Which of 14 crystals that contain sulfur has a density of 7.529 g/cm³, within 0.200 g/cm³? The density is calculated with LDA in GPAW, one candidate at a time.

The mean atomic mass of each candidate, known beforehand, is listed below.

| candidate | mean atomic mass (u) |
|---|---|
| LiYS2 (R-3m) | 40.0 |
| Pb2SeS (Pmmn) | 131.4 |
| MgHgS2 (P-4m2) | 72.3 |
| MgZnGaAgS4 (I-4) | 49.4 |
| Ga2SeS (R3m) | 62.6 |
| NaAg2PS4 (I-4) | 49.7 |
| MgZnHgS3 (P3m1) | 64.4 |
| Li2CdSnS4 (I-42m) | 46.7 |
| Zn2BeS3 (Imm2) | 39.3 |
| AlCuSeS (R3m) | 50.4 |
| Bi4Sb4Te10SeS (P1) | 135.5 |
| CuS (P6_3/mmc) | 47.8 |
| NbS (NiAs type) | 62.5 |
| Sn2Pb2Te2SeS (P4/mmm) | 127.3 |

The mean atomic mass serves as a guide here, since earlier results for crystals that contain sulfur show that a higher mean atomic mass mostly comes with a higher density. The first candidate is Li2CdSnS4, with a density of 3.620 g/cm³. Too low, so next comes a crystal with a higher mean atomic mass: Pb2SeS, at 131.4 u. It gives 8.366 g/cm³. From the last two results, a linear estimate puts the target near a mean atomic mass of 116.5 u. The next candidate is therefore Sn2Pb2Te2SeS, with 127.3 u. It gives 7.426 g/cm³. It meets the target 7.529 g/cm³, and the search ends with this crystal.